Among 9 crystals that contain sulfur, a crystal with a band gap of 4.211 eV, within 0.100 eV, was sought. The band gap was calculated for one candidate at a time with rMGGAC in VASP. Structural relaxation was carried out beforehand with HSE06+D3.

The following table lists the known mean atomic mass of each candidate.

| candidate | structure | mean atomic mass (u) |
|---|---|---|
| CS2 | rutile | 25.4 |
| SO2 | Aea2 | 21.4 |
| WS2 | P6_3/mmc | 82.7 |
| H4CSN2 | Pmc2_1 | 9.5 |
| H5C9SClO | P-1 | 11.6 |
| PtS2 | CdI2 type | 86.4 |
| SiS2 | P2_1/c | 30.7 |
| CSO | R3m | 20.0 |
| H4CSN2 | P-42_1m | 9.5 |

For crystals that contain sulfur, earlier results indicate that the band gap tends to be smaller when the mean atomic mass is higher. This was used to select the next candidate.

First, SO2 was calculated. The result is 3.376 eV.

To raise the result, a candidate with a lower mean atomic mass was selected: H4CSN2 (Pmc2_1), with 9.5 u. It gives 4.177 eV.

This crystal meets the criterion, and the search stops here.